**The minimum direct gap of crystals that contain rubidium: a search for a given value**

This search aimed to find, among 12 crystals that contain rubidium, one whose minimum direct gap came within 0.2 eV of 4.5 eV. Each candidate was calculated in turn with r2SCAN using GPAW 26.7.0. The following table lists the known mean atomic mass of each candidate.

| candidate | structure | mean atomic mass (u) |
|---|---|---|
| Rb2Pt3S4 | Fmmm | 98 |
| RbAuI3 | C2/m | 133 |
| RbKNaInCl6 | F-43m | 48 |
| Rb2HfI6 | Fm-3m | 123 |
| RbInTe2 | I4/mcm | 114 |
| CsRbSnI5Br | Imm2 | 117 |
| RbYBr2Cl2 | R3m | 68 |
| Rb2SnI6 | Fm-3m | 117 |
| Rb4ZnHgCl8 | Pm | 64 |
| Rb2YAgCl6 | Fm-3m | 58 |
| Cs2RbAsBr6 | Fm-3m | 91 |
| CsRbZrF6 | P-3m1 | 47 |

For crystals that contain rubidium, a higher mean atomic mass had mostly coincided with a smaller minimum direct gap in earlier results, so candidates were selected with this in mind.

Starting with CsRbSnI5Br, the minimum direct gap was found to be 0.5 eV.

The result was too low. A candidate with a lower mean atomic mass was therefore chosen, Rb2YAgCl6 at 58 u, and it gave 4.5 eV.

The search therefore ended with this crystal, which came within the tolerance of the target.